The biaxial strain in the (0001) plane required for a chosen minimum direct gap in TiSiC2 (P6_3mc)

Our task is to locate the biaxial strain in the (0001) plane that brings the minimum direct gap of TiSiC2 (P6_3mc) to 0.900 eV, within 0.010 eV, by means of PBE calculations in CP2K 2026.2. Only the settings -2, -1, 0, +1 and +2 % may be used for runs. Intermediate values are not accessible.

The first run, at +1 %, gives 1.036 eV. The result lies above the target. To learn in which direction to move, we make a second run at −1 % and obtain 0.894 eV.

The result therefore meets the target within the tolerance. In total, two runs were needed. For reference, interpolation between the runs gives about −0.92 % as the setting for exactly 0.900 eV.